Determination of the biaxial strain in the (0001) plane at which MnGeO3 (R-3) attains a specified band gap

For MnGeO3 (R-3), runs with PBEsol in GPAW 26.7.0 were used to locate the biaxial strain in the (0001) plane that gives a band gap of 1.006 eV ± 0.008 eV. The search is restricted to the computed settings, namely -1.5, -1, -0.5 and 0 %.

The search begins at 0 %, where the result is 0.950 eV. A value that is too low at the outermost setting leaves only one direction open. This was the outcome of the first run, and the search continued with −0.5 %, which gave 1.002 eV. As the result falls within the tolerance, the search is complete.